Which pressure gives Mg2SeS (P3m1) a mean nearest-neighbour distance of 2.4367 Å, within 0.0050 Å? Runs with PET-OMAD-S in UPET settle it. Runs are possible only at the following settings: 0, 1, 2 and 4 GPa.

At 0 GPa the result is 2.4792 Å.

So far the result is too high. Because pressure usually brings the atoms closer together, the search moves to 1 GPa, which gives 2.4637 Å.

A straight line through the two latest runs points to about 2.7 GPa. The run at 2 GPa, closest to it, gives 2.4498 Å.

The last step went the right way but not far enough. At 4 GPa, further on, the result is 2.4249 Å.

Between 2 GPa and 4 GPa the result crosses 2.4367 Å, yet neither setting lands within the tolerance. No setting in between is available. The nearest result is 2.4249 Å, from 4 GPa. Interpolating linearly gives about 3.1 GPa.